The aim is to find the biaxial strain in the (001) plane at which the density of SrHfNbPbO6 (F-43m) reaches 8.243 g/cm³, to within 0.009 g/cm³. The density is calculated with PBEsol in VASP. Calculations are available only at the following settings: -1.5, -1, -0.5 and 0 %.

The first setting tried is 0 %, and the value there is 8.186 g/cm³.

The next run uses -1 % and gives 8.306 g/cm³. This choice follows from the value so far being too low, since stretching a crystal usually lowers its density.

A linear estimate based on the last two runs gives about -0.48 %. Taking the nearest available setting, -0.5 %, the result is 8.246 g/cm³.

This is within the tolerance, and the search ends after three runs.